# CdTe (zinc blende) and its maximum zone-centre vibration frequency: a scan of share of Cd replaced by Zn

At which share of Cd replaced by Zn does the maximum zone-centre vibration frequency of CdTe (zinc blende) come to 180.3 cm⁻¹, within 2.0 cm⁻¹? Calculations with PET-OMAD-S, run in UPET 0.3.1, are used to find out. The settings open to calculation are limited to 0, 25, 50, 75 and 100 %.

The initial calculation, at 25 %, returns 168.3 cm⁻¹.

As the result is too low and the direction is not yet known, a further run is made at 0 %. This gives 148.1 cm⁻¹.

On a linear estimate from the two latest runs, the target lies near 40 %. The nearest setting is 50 %, giving 173.5 cm⁻¹.

A straight line through the last two runs reaches the target at about 63 %. The nearest available setting is 75 %, which gives 179.5 cm⁻¹.

That is close enough to the target of 180.3 cm⁻¹, and the search stops after four runs.